# The band gap across sheets that contain tin: a search for one value

Our goal is a band gap of 0.940 eV, within 0.090 eV, among 16 sheets that contain tin. We compute the band gap of one candidate after another with r2SCAN+D3(BJ) in VASP 6.6.1. We already know the mean nearest-neighbour distance of each candidate from previous calculations. The values are as follows.

```
candidate,form,mean nearest-neighbour distance (Å)
Sn3SeS2O3,single layer,2.2534
SnSeS,5 layers,2.6239
HfSnS4,single layer,2.5435
HfSnTe2Se2,2 layers,2.7343
TiSn2S6,single layer,2.4989
GeSn3S8,2 layers,2.4996
VSn2Se6,single layer,2.5547
ZrSnSe2S2,single layer,2.5993
Sn2SeS3,3 layers,2.5921
PtSn2S6,2 layers,2.4636
SnPbI6,single layer,2.9329
ZnSn5O6,single layer,2.1199
Sn2TeSe2S,single layer,2.6808
TiSnSe3S,single layer,2.5321
ZrSn2Se3S3,2 layers,2.6005
CdSn5O6,single layer,2.1616
```

Earlier results on sheets that contain tin point to a trend: where the mean nearest-neighbour distance is larger, the band gap is mostly smaller. This trend guides the choice.

We start with HfSnS4, whose band gap comes out at 0.715 eV. The result falls short, so we pick TiSn2S6, whose mean nearest-neighbour distance is smaller at 2.4989 Å. We obtain 0.936 eV. So this is the crystal we want. The search takes two runs in total.